**Which biaxial strain in the (010) plane gives MgPdTe4 (P2_1/c) the right mean nearest-neighbour distance**

The question here is at which biaxial strain in the (010) plane the mean nearest-neighbour distance of MgPdTe4 (P2_1/c) reaches 2.7282 Å, within 0.0004 Å. We'll answer it with PBEsol calculations in VASP 6.6.1. The runs are limited to -1, -0.5, 0, +0.5 and +1 %, with nothing in between.

First try: -0.5 %, which gives 2.7299 Å. The value so far is too high, and we know that stretching a crystal usually moves its atoms apart. That points us to -1 %, which gives 2.7280 Å. This result meets the target within the tolerance, and with two runs made, we're finished.